Tuning the density of LaAsP2 (C2/m) through the biaxial strain in the (010) plane

For LaAsP2 (C2/m), we search for the biaxial strain in the (010) plane that gives a density of 5.383 g/cm³, within 0.020 g/cm³, using PET-OMat-S as implemented in UPET 0.3.1. We compute this quantity only at -3, -1.5, 0, +1.5 and +3 %.

A first calculation at 0 % gives 5.307 g/cm³. The value so far is too low. Since stretching a crystal usually lowers its density, the next run uses -3 %, which gives 5.471 g/cm³.

Drawing a straight line through the two latest results places the target at about -1.4 %. At the nearest setting, -1.5 %, we find 5.393 g/cm³. This run satisfies the tolerance and completes the search.